Among 11 films with (001) faces, a crystal with an electron affinity of 2.556 eV (tolerance 0.100 eV) is sought. Candidates are calculated one after the other with HSE06@PBE using GPAW. Structural relaxation was carried out in advance with LDA. The band gap of each candidate is known from earlier calculations and is listed in the following table.

| candidate | crystal structure | film | band gap (eV) |
|---|---|---|---|
| ZrSO(001) | P2_13 | 5.6 Å | 3.485 |
| SiGe(001) | Pmma | 11.0 Å, H-capped | 1.729 |
| TaNO(001) | P2_1/c | 5.1 Å | 3.259 |
| MgCdO2(001) | – | 8 Å, Cd at the surface | 1.526 |
| AlGaO3(001) | C2/m | 22.0 Å | 3.485 |
| BaCO3(001) | Pnma | 13.3 Å | 4.943 |
| Mg4ZnO5(001) | Immm | 22.1 Å | 3.644 |
| MgO(001) | – | 8 Å, Mg at the surface | 5.194 |
| CaO(001) | rock salt | 14.2 Å | 4.332 |
| Ba2SnO4(001) | I4/mmm | 13.2 Å | 4.056 |
| Na4Br2O(001) | I4/mmm | 14.5 Å | 3.770 |

Earlier results for films with (001) faces show that a larger band gap mostly goes with a smaller electron affinity. This is used to guide the choice of candidates.

A first calculation is made for SiGe(001), giving 3.360 eV. As the value lies above the target, ZrSO(001) is selected, having a larger band gap of 3.485 eV. It gives 2.529 eV. The crystal looked for is thus identified, its result matching the target of 2.556 eV.